Which of 14 films with (010) faces that contain tellurium comes to a surface energy of 0.10 J/m², within 0.01 J/m², was determined through successive PBEsol calculations in GPAW, one candidate per run.

The candidates and their mean nearest-neighbour distance, as known from earlier calculations, are set out below.

| candidate | crystal structure | film | mean nearest-neighbour distance (Å) |
|---|---|---|---|
| ZnInAgTe3(010) | Cm | 4.5 Å | 2.6155 |
| Ge2TeS(010) | Cm | 11.9 Å | 2.5398 |
| GaCuTeSe(010) | Cc | 12.3 Å | 2.4236 |
| Ge4SnTe5(010) | Cm | 8.4 Å | 2.7973 |
| BeCd4Te3Se2(010) | Cm | 8.7 Å | 2.5130 |
| Hg6Te5Se(010) | Cm | 13.7 Å | 2.7290 |
| CsInTe3(010) | P2_1/c | 13.3 Å | 2.9883 |
| Ge2SnTe3(010) | Cm | 4.2 Å | 2.7732 |
| SnPb2TeSe2(010) | Imm2 | 12.4 Å | 2.8814 |
| Cd2TeSe(010) | Pmn2_1 | 8.9 Å | 2.6468 |
| Ge5Te3S2(010) | Cm | 8.0 Å | 2.5782 |
| Ge3TeSeS(010) | Cm | 5.9 Å | 2.4795 |
| Bi3SbTe3S3(010) | Cm | 4.2 Å | 2.5994 |
| MnZnCdTe3(010) | Imm2 | 8.8 Å | 2.6450 |

The choice was guided by earlier results for films with (010) faces that contain tellurium, in which a larger mean nearest-neighbour distance usually accompanied a lower surface energy. The first candidate is GaCuTeSe(010), whose surface energy comes out as 0.40 J/m². The value being too high, the search turns to CsInTe3(010), which has a larger mean nearest-neighbour distance (2.9883 Å). Its calculated value is 0.10 J/m². Its result meets the target of 0.10 J/m² within the tolerance, which identifies it as the crystal sought.